## Adjustment of thickness of a film with (110) faces to meet an ionisation energy specification for MgSiN2 (I-42d)

The task is to locate the thickness of a film with (110) faces at which MgSiN2 (I-42d) reaches an ionisation energy of 6.238 eV, with a tolerance of 0.005 eV. Calculations were done with HSE06@PBE in GPAW 26.7.0. Before these calculations, all structures were relaxed using PBE. Only the following settings can be checked: 4.9, 6.5, 8.2 and 9.8 Å.

At 9.8 Å, the starting point, the result is 6.250 eV.
The first run used the setting at one end of the range, and its value came out too high. Only settings on one side remain, so 8.2 Å is next. It gives 6.237 eV.
The result meets the target (6.238 eV) within tolerance. Search complete.